### Setting the lattice parameter a of Hf5SiN8 (R-3m) by pressure

This search finds the pressure that gives Hf5SiN8 (R-3m) a lattice parameter a of 6.24 Å, within 0.01 Å. Each run is a PBEsol calculation in VASP. Calculations are available only at 0, 5, 10 and 15 GPa.

Starting at 0 GPa, the value is 6.31 Å.

It is known that pressure usually shortens the lattice parameters. The value so far is too high, so the search continues with 5 GPa, which yields 6.27 Å.

The linear estimate from the last two runs is about 8.7 GPa. The closest setting available is 10 GPa, which gives 6.24 Å.

That result meets the target of 6.24 Å within the tolerance. The search stops after three runs.